Setting the volume per atom of Ta2O5 (Pmm2) through the choice of pressure

Which pressure gives Ta2O5 (Pmm2) a volume per atom of 11.9 Å³, within 0.1 Å³? Runs with LDA in VASP 6.6.1 settle it. You can run the calculation at 0, 5, 10 and 20 GPa, but at no other setting.

Starting point: 10 GPa, giving 11.7 Å³. The current result is too low. Because pressure lowers the volume per atom, the step goes to 5 GPa. It gives 11.9 Å³. That meets the target 11.9 Å³ within the tolerance. Search complete after two runs.